At which biaxial strain in the (001) plane does ZrTiPb2O6 (I4/m) attain a strain normal to the plane of -1.2 % within 0.1 %? I address this question with PBEsol in VASP 6.6.1. For this question I was limited to -1.6, -0.8, +0.8 and +1.6 %.

My first run, at -0.8 %, gives 0.6 %. At this point my result was too high. It is known that a crystal that is stretched in a plane usually gets thinner across it, so the next setting I chose was +0.8 %, and it yielded -0.6 %. A straight line through the last two runs reaches the target at about +1.60 %. The nearest available setting is +1.6 %, which gives -1.2 %. The result agrees with -1.2 % within the tolerance, which concluded the search. In total I made three runs.